This search looks for the pressure at which MgSnO2 (P4mm) reaches a volume per atom of 15.882 Å³, within 0.100 Å³. I ran the calculations with PBE+D3(BJ) in VASP 6.6.1. Calculations can be carried out at 0, 2, 4 and 6 GPa and at no other setting.

At 0 GPa, the first result was 17.098 Å³. The last value was too high. Because pressure lowers the volume per atom, I chose 4 GPa for the next run, and it gave 15.043 Å³.

The linear estimate from the two latest runs is 2.4 GPa. Taking the nearest setting, 2 GPa, I obtained 15.820 Å³. The result lies within the tolerance of the target, so no further runs are needed.

All of the runs above are summarized in the following table, in chronological order.

| pressure (GPa) | volume per atom (Å³) |
|---|---|
| 0 | 17.098 |
| 4 | 15.043 |
| 2 | 15.820 |